The question addressed is at which biaxial strain in the (100) plane the density of FeSe2 (Pnnm) comes to 7.29 g/cm³, within 0.02 g/cm³. It is answered with PBEsol calculations in CP2K 2026.2. Runs are possible only at the following settings: -2.4, -1.2, 0, +1.2 and +2.4 %.

The first run, at +1.2 %, gives 7.16 g/cm³. Because stretching a crystal usually lowers its density, and the value so far is too low, the search was moved to -1.2 %. A value of 7.40 g/cm³ was found. From a straight line through the two most recent results, the target is expected near -0.1 %. At 0 %, the closest available setting, 7.28 g/cm³ is obtained. With this, 7.29 g/cm³ is reached within the tolerance, and no further setting is tried.

All runs are reported below in the sequence in which they were performed.

| strain (%) | density (g/cm³) |
|---|---|
| 1.2 | 7.16 |
| -1.2 | 7.40 |
| 0 | 7.28 |